Uniaxial stress of MnSn2 (I4/mcm) as a function of strain along [100] under uniaxial stress

Sought here is the strain along [100] under uniaxial stress at which MnSn2 (I4/mcm) attains a uniaxial stress of 0.66 GPa, within 0.10 GPa, as calculated with PET-OMat-S in UPET 0.3.1. For this search, the permitted settings are -1, -0.5, +0.5 and +1 % and no others.

The search begins at -0.5 %, which gives -0.71 GPa.

Because more stretching needs more tensile stress, a value that is too low calls for a move toward +0.5 %. The run there gives 0.69 GPa.

Since the result falls within the tolerance of the target, the search ends.

About +0.479 % would give exactly 0.66 GPa, interpolating between the runs.